Target: a minimum direct gap of 7.03 eV for NaCl (rock salt), within 0.05 eV. The setting varied is pressure, and each run uses SCAN in VASP 6.6.1. Calculations are restricted to 0, 2, 4, 6 and 8 GPa, with no values in between.

At 2 GPa, the first result is 6.31 eV. This is too low, and one run does not show which way to move, so a second run is made at 4 GPa. It gives 6.58 eV.

A linear estimate from the last two runs puts the target near 7.3 GPa. The closest setting available, 8 GPa, gives 7.00 eV. The result is close enough to the target, and no further runs are needed.